At which biaxial strain in its plane does the band gap of Bi2BrClO2 (single layer) reach 4.392 eV, within 0.020 eV? We answer this with GLLB-SC calculations in GPAW. The crystal structures were relaxed beforehand with another method, r2SCAN. Keep in mind that runs can be done at -2, -1, 0, +1 and +2 % and nowhere in between.

We start at 0 % and get 4.541 eV. We are too high, and a single run says nothing about the direction. So we also run at -2 %, which gives 4.692 eV.

Draw a straight line through the last two results: it hits the target near +2.0 %. The nearest setting we can use is +2 %, and it gives 4.391 eV. This meets the target within the tolerance, and the search ends.

For reference, the table gives every run in the order in which it was done.

| strain (%) | band gap (eV) |
|---|---|
| 0 | 4.541 |
| -2 | 4.692 |
| 2 | 4.391 |